Films that contain hafnium screened by work function

Starting from 10 films that contain hafnium, candidates were calculated one by one with PBEsol in GPAW to find one with a work function of 3.78 eV, within 0.04 eV. Earlier calculations had already given the mean nearest-neighbour distance for every candidate, as shown in the following table.

\begin{tabular}{lrrr}
\hline
candidate & crystal structure & film & mean nearest-neighbour distance (Å) \\
\hline
HfNbC2(10-10) & R-3m & 3.7 Å & 2.114 \\
HfOs(110) & CsCl type & 11.4 Å & 2.739 \\
Zr2Hf2ZnCd(110) & – & 9 Å, Cd at the surface & 2.818 \\
HfTa2Ge6(001) & C222 & 6.8 Å & 2.702 \\
HfVPb(001) & – & 7 Å, Pb at the surface & 2.760 \\
HfCo(110) & CsCl type & 13.2 Å & 2.624 \\
Hf3TiN2(010) & Amm2 & 15.0 Å & 2.149 \\
HfNi2Si2(100) & I4/mmm & 5.6 Å & 2.326 \\
Hf4TiC5(100) & C2/m & 18.6 Å & 2.198 \\
Hf3Nb2W5C5(11-20) & – & 8 Å, Nb at the surface & 2.097 \\
\hline
\end{tabular}

For films that contain hafnium, earlier results indicated that the work function is mostly larger where the mean nearest-neighbour distance is larger. This was used to pick candidates.

First, Zr2Hf2ZnCd(110) was calculated, giving 4.28 eV.

The result was above the target, and the next candidate was chosen with a smaller mean nearest-neighbour distance. This was HfCo(110) (2.624 Å), which gave 4.07 eV.

A straight line through the last two results put the target at a mean nearest-neighbour distance of about 2.356 Å. Of the crystals left, HfNi2Si2(100) came nearest (2.326 Å), and it gave 4.67 eV.

The result for HfNi2Si2(100) moved away from the target, against the rule of thumb, so the mean nearest-neighbour distance was not all that mattered. The search continued. Being too high, this pointed to a crystal with a smaller mean nearest-neighbour distance. The choice was Hf3Nb2W5C5(11-20), with 2.097 Å, and it gave 3.76 eV.

This was the crystal that had been looked for, and the search ended after four runs.